Aim: a crystal among 14 crystals of four elements with a formation energy of −1.8100 eV/atom, within 0.0900 eV/atom. Method: PBEsol in VASP, one candidate at a time. Earlier calculations give the following mean nearest-neighbour distance for the candidates.

| candidate | mean nearest-neighbour distance (Å) |
|---|---|
| Li4TaCo3O8 (R-3m) | 2.0263 |
| Li2Ga2TeSe3 (C2) | 2.4671 |
| ScAlIn4N6 (Pm) | 2.2102 |
| SrBiAsS6 (P312) | 2.4608 |
| GaCuTeS (Cc) | 2.3517 |
| CsRbSn2Cl6 (P4/mmm) | 2.9701 |
| KNb2BiO6 (I-42m) | 2.1390 |
| Au2PTe3I2 (Pm) | 2.7534 |
| Hf3TiZnAu (Cm) | 2.8225 |
| K4HgAsP (R3m) | 2.9282 |
| SrCaCr2O5 (Pmmm) | 2.0320 |
| Co2Ni2Pt3Ru (P4mm) | 2.5749 |
| ScGa2InN4 (R-3m) | 2.1757 |
| MgZr2ZnO6 (Cm) | 2.0419 |

Earlier results for crystals of four elements show that those with a larger mean nearest-neighbour distance mostly have a higher formation energy. I use this to guide the choice of the next candidate.

1. Run 1: GaCuTeS, with a formation energy of −0.3957 eV/atom.
2. The last value is too high. I continue with Li4TaCo3O8, whose mean nearest-neighbour distance of 2.0263 Å is smaller, and get −1.7755 eV/atom.

With this crystal the target is met, and I end the search after two runs.